### Crystals that contain zinc: screening by volume per atom

Candidates are 12 crystals that contain zinc. Want volume per atom at 16.949 Å³, within 0.600 Å³. rev-vdW-DF2 in VASP 6.6.1, one at a time.

Known mean atomic mass for each candidate:

\begin{tabular}{lrr}
\hline
candidate & structure & mean atomic mass (u) \\
\hline
ZnGe2O3 & P4/nmm & 43.1 \\
ZnO & rock salt & 40.7 \\
ZnSnO2 & Aem2 & 54.0 \\
Zn2PbTe3 & P3m1 & 120.1 \\
ZnSn2O3 & P4/nmm & 58.5 \\
ZnGa2GeO6 & P-6m2 & 37.3 \\
Ba2ZnOsO6 & Fm-3m & 62.6 \\
ZnGa2S4 & R-3m & 47.6 \\
ZnSn7Se8 & Cm & 95.5 \\
ZnO & P4/nmm & 40.7 \\
ZnSnPbS3 & P3m1 & 81.2 \\
Zn3GeO4 & Cm & 41.6 \\
\hline
\end{tabular}

Among crystals that contain zinc, earlier results link a higher mean atomic mass to a larger volume per atom in most cases. The choice follows this.

Run 1 is Zn2PbTe3. Its volume per atom comes out at 33.939 Å³.

The value is too high. With a lower mean atomic mass of 58.5 u, ZnSn2O3 is next and gives 17.307 Å³.

This is the crystal we were looking for. The search ends.